Searching crystals that contain tellurium for a chosen effective hole mass

We look for a crystal with an effective hole mass of 0.297 mₑ within 0.030 mₑ among 14 crystals that contain tellurium. Each candidate gets its own PBE calculation in the unnamed plane-wave code.

We start from the band gap of the candidates, which earlier calculations provide and the following table shows.

```
candidate     structure  band gap (eV)
Ga2TeS2              P1            1.0
Na4CaTe2Cl2      I4/mmm            1.1
Cd6Te2SeS3         P31m            0.3
ZnBe3Te2S2          R3m            1.7
Sc2GeTe2S2        I-4m2            0.4
Zn3Be2Te3SeS         Pm            0.6
MgZn2HgTe4        P-4m2            0.7
ZnPbTeSe            R3m            0.9
ZnCd4Te5           Imm2            0.6
Zn3PbTe2SeS          Cm            0.9
MgSnPb4Te6        P-3m1            0.6
Sc2Sn2Te5            Cm            0.5
Cd10Te8SeS           Cm            0.3
MgZnCdTe3          P3m1            1.0
```

To choose candidates, we use a trend from earlier results: among crystals that contain tellurium, a larger band gap mostly comes with a larger effective hole mass.

We start with Ga2TeS2, which gives 0.946 mₑ. The value lies above the target, so the next candidate has a smaller band gap: Cd6Te2SeS3 at 0.3 eV, giving 0.171 mₑ. A linear estimate from the last two results suggests a band gap of roughly 0.4 eV. The closest remaining candidate is Sc2GeTe2S2 (0.4 eV), which yields 0.244 mₑ. A straight line through the last two results places the target at a band gap of about 0.5 eV. Among the remaining candidates, Sc2Sn2Te5 comes nearest, with 0.5 eV, and gives 0.209 mₑ. The result for Sc2Sn2Te5 moves away from the target, against the rule of thumb, so the band gap is not all that counts. The search continues. We need a larger band gap and take Zn3Be2Te3SeS, with 0.6 eV. It returns 0.278 mₑ. With this the target 0.297 mₑ is reached, and this crystal is our answer. The search uses five runs.